Finding the pressure that gives Al5InN6 (P3m1) a chosen volume per atom

The question here is at which pressure the volume per atom of Al5InN6 (P3m1) reaches 10.80 Å³, within 0.05 Å³. We answer it with CHGNet 0.3.0+D3(BJ) calculations in the chgnet package. We can run the calculation at 0, 5, 10, 15 and 20 GPa, and at no other setting.

The search begins at 0 GPa, with a result of 11.21 Å³. The result so far is too high, and pressure lowers the volume per atom. On that basis the search continues with 10 GPa, which returns 10.67 Å³. With the target between the values at 0 GPa and 10 GPa, we choose 5 GPa next and obtain 10.91 Å³. Between the neighbouring settings 5 GPa and 10 GPa the result crosses the target of 10.80 Å³, but neither run is within the tolerance. We therefore report the closer one, 5 GPa, with 10.91 Å³. A straight line through the two results suggests the target lies at about 7.3 GPa.